Using r2SCAN in the unnamed plane-wave code, we search 13 crystals of four elements for one with an effective hole mass of 2.1 mₑ, allowing a deviation of 0.1 mₑ. Candidates are calculated one at a time. The crystal structures were relaxed beforehand with PBEsol, a different method from the one used for these calculations.

From earlier calculations, the candidates have the following values of minimum direct gap.

```
candidate            minimum direct gap (eV)
Zr2Hf2SnO10 (R-3m)                      3.79
Li2NbSbO6 (R-3)                         3.87
Sc2GaIn2N5 (R3m)                        1.92
Tl2Pb3O5F2 (I4/mmm)                     1.75
AlGa5As3P3 (Cm)                         1.55
Cs2Pt3Se2S2 (Fmm2)                      1.78
Si2GeSnO8 (Imm2)                        3.41
ZnCd3HgTe5 (Cm)                         0.94
SiSn2CO8 (P3m1)                         1.89
Zr2Hf2GeO10 (R-3m)                      2.96
SrZnTeO (Cmcm)                          0.95
Al2In4As3P3 (Cm)                        1.26
YSc3Al2N6 (C2/m)                        0.87
```

We can narrow the search with a trend seen in earlier results for crystals of four elements: those with a larger minimum direct gap mostly also have a larger effective hole mass.

The first candidate is Zr2Hf2GeO10, with an effective hole mass of 1.4 mₑ.

Too low. The next choice is Zr2Hf2SnO10, with a larger minimum direct gap of 3.79 eV, and it yields 0.9 mₑ.

For Zr2Hf2SnO10, the value moved away from the target, contrary to the rule of thumb. This shows that the minimum direct gap does not decide everything, and we continue. Since the result is below the target, we look for a larger minimum direct gap. Li2NbSbO6, at 3.87 eV, gives 2.1 mₑ.

The search ends with Li2NbSbO6, whose value of 2.1 mₑ meets the target.